Using UPET 0.3.1 with PET-OMAD-S, a series of runs for Pd (fcc) was made to locate the share of Pd replaced by Pt that gives a bulk modulus of 218 GPa to within 3 GPa. At 0, 25, 50, 75 and 100 %, and at no other setting, runs could be performed.

The first run, at 75 %, gives 254 GPa. A second run at 50 % is needed, since the first value lies above the target and says nothing about the direction. It returns 238 GPa. From a straight line through the two most recent results, the target should be met at roughly 19 %. At 25 %, the nearest available setting, the result is 220 GPa. Since this is within the tolerance, no further runs are needed, and the search is complete after three runs.